Choosing from crystals of space group I-4 by elastic constant C11

The target is an elastic constant C11 of 120 GPa, within 9 GPa, among 16 crystals of space group I-4. Each candidate's elastic constant C11 is calculated in turn with PET-OMat-S in UPET.

Earlier calculations already give the mean nearest-neighbour distance of every candidate. They are listed below.

\begin{tabular}{lr}
\hline
candidate & mean nearest-neighbour distance (Å) \\
\hline
LiPbBO4 & 1.6464 \\
SrCdSn2P4 & 2.6044 \\
MgSi2GeN4 & 1.8820 \\
Be4HgTe5 & 2.4970 \\
ZnAg2GeTe4 & 2.7005 \\
ZrZnCu2S4 & 2.3414 \\
GaCu2BiSe4 & 2.5001 \\
ZnSi2GeN4 & 1.8741 \\
ZnBeGe2N4 & 1.8550 \\
ZrSi5N8 & 1.7669 \\
VPO4 & 1.6108 \\
Ga2HgSe4 & 2.4953 \\
Si9Sn & 2.3891 \\
Al5BiP4 & 2.4216 \\
CaLa4HgSe8 & 2.9650 \\
HfC5N8 & 1.4025 \\
\hline
\end{tabular}

The choice of candidates rests on earlier results for crystals of space group I-4: those with a larger mean nearest-neighbour distance mostly have a lower elastic constant C11. I started with ZnBeGe2N4. Its elastic constant C11 comes out as 271 GPa. Too high. I moved to a larger mean nearest-neighbour distance with ZnAg2GeTe4 (2.7005 Å), which gives 54 GPa. The linear estimate from the last two results is a mean nearest-neighbour distance of about 2.4433 Å. The closest remaining candidate is Al5BiP4, at 2.4216 Å, giving 118 GPa. Al5BiP4 gives 118 GPa, which meets the target. The search took three runs.